Take WSi2 (I4/mmm). Which isotropic strain gives it a shortest interatomic distance of 2.615 Å, to within 0.001 Å? We'll find out by running r2SCAN in the unnamed code. Runs are possible at -5.62, -0.86, 0, +1.31, +2.03, +2.24 and +4.34 %. That's the full list.

We start at 0 %. That gives 2.578 Å. Right now we are too low. Here is the physics: stretching the lattice lengthens the bonds. That points to +1.31 %. The result is 2.601 Å. The straight line through the last two results reaches the target near +2.11 %. So next is +2.03 %, the closest we have. That gives 2.612 Å. Put a straight line through those two points. The target sits at roughly +2.23 %. We run +2.24 %, the nearest setting, and get 2.615 Å. Close enough to 2.615 Å. We can stop.